Maximum zone-centre phonon frequency without LO shift as the selection criterion among crystals that contain mercury

The aim was to find which of 8 crystals that contain mercury had a maximum zone-centre phonon frequency without LO shift of 144.86 cm⁻¹, within 5.00 cm⁻¹. The maximum zone-centre phonon frequency without LO shift was calculated for one candidate at a time with PET-OMAD-S in UPET. Known values of the mean atomic mass for the candidates were as follows.

```
candidate      structure  mean atomic mass (u)
LuAlHgC2           P-4m2                 85.31
Cu2HgI4            P-42m                119.33
MgZnHgTe3           Imm2                112.18
Cu3Hg3P4           P-43m                 91.63
HgSnTeSe          P4/mmm                131.47
Zn2Hg2Sb2BrCl       P3m1                111.35
MgHgTe2            I-42d                120.02
Li2HgSn            F-43m                 83.30
```

The search drew on earlier results for crystals that contain mercury, in which a higher mean atomic mass mostly coincided with a lower maximum zone-centre phonon frequency without LO shift.

The search began with Cu3Hg3P4, which gave 267.04 cm⁻¹. Too high. A higher mean atomic mass was sought, and Zn2Hg2Sb2BrCl, at 111.35 u, gave 217.33 cm⁻¹. Above target, so the search moved to a higher mean atomic mass: MgHgTe2 (120.02 u) gave 245.82 cm⁻¹. The rule of thumb failed for MgHgTe2, whose result lay further from the target. The mean atomic mass was therefore not the whole story, and the search proceeded. Since the value exceeded the target, HgSnTeSe was chosen for its higher mean atomic mass of 131.47 u. Its result was 145.38 cm⁻¹. The match was found here, after four runs.